## Among crystals that contain zinc: a crystal with a target formation energy

Which of 13 crystals that contain zinc has a formation energy of -2.478 eV/atom, within 0.100 eV/atom? This is found by calculations with PBE+U in VASP 6.6.1, one candidate at a time. The mean atomic mass is already known for each candidate. It is listed below.

\begin{tabular}{lrr}
\hline
candidate & structure & mean atomic mass (u) \\
\hline
K2MnZnF6 & P4/mmm & 31.3 \\
Eu2Zn3Hg6 & R-3c & 154.9 \\
ZnCr3Co2O8 & R-3m & 33.4 \\
Zn3FeNi3O8 & R-3m & 37.1 \\
Cs4ZnNi3F12 & R-3m & 50.1 \\
Mn8ZnCo3O16 & P-4m2 & 33.5 \\
Ta2Mn2Zn2O9 & P-3c1 & 49.8 \\
Eu2ZnGa6Pb4 & I4/mmm & 124.3 \\
Li3V3ZnO8 & C2/m & 24.5 \\
LiV3Zn2O8 & C2/m & 29.9 \\
ZnCoSbO4 & P4\_322 & 44.3 \\
GdZn2Al & R-3m & 78.7 \\
ScV3ZnO8 & Cc & 30.1 \\
\hline
\end{tabular}

Earlier results for crystals that contain zinc show that those with a higher mean atomic mass mostly have a higher formation energy. This is used to guide the choice.

The first choice is K2MnZnF6, with a result of -2.930 eV/atom. Too low a value is found. Next comes Cs4ZnNi3F12, whose mean atomic mass is higher, at 50.1 u. The result is -2.663 eV/atom. The value is too low. The next candidate, GdZn2Al, has a higher mean atomic mass (78.7 u). For it, -0.320 eV/atom is obtained. Among the untried candidates, none has a mean atomic mass between 50.1 u and 78.7 u. This interval is where the wanted crystal is expected, given the results so far and the search rule. The search is therefore ended without a hit. The closest value was -2.663 eV/atom, for Cs4ZnNi3F12.